# The biaxial strain in the (001) plane at which NbAlCoRu (P4mm) reaches a target Fermi velocity

At which biaxial strain in the (001) plane does the Fermi velocity of NbAlCoRu (P4mm) come to 2.84 ×10⁵ m/s, within 0.01 ×10⁵ m/s? We determine this with PBEsol in GPAW. Only the settings -2.4, -1.6, -0.8 and 0 % are open to calculation.

At 0 %, the first run yields 2.91 ×10⁵ m/s. A first result above the target at the outermost setting leaves only one direction open. The search therefore turns to −0.8 % and finds 2.84 ×10⁵ m/s. This lies within the tolerance of the target, so the search ends.